The pressure at which the mean nearest-neighbour distance of BaSn2PbO6 (P4/mmm) equals 2.195 Å, to within 0.003 Å, is found by calculations in VASP with PBEsol. Runs can be carried out at 0, 5, 10 and 15 GPa and at no other setting.

The first run, at 0 GPa, gives 2.216 Å. With the value too high, the next setting is chosen on the side indicated by physics: pressure usually brings the atoms closer together. This gives 5 GPa, with the result 2.195 Å. The result lies within the tolerance, and the search stops here, after two runs.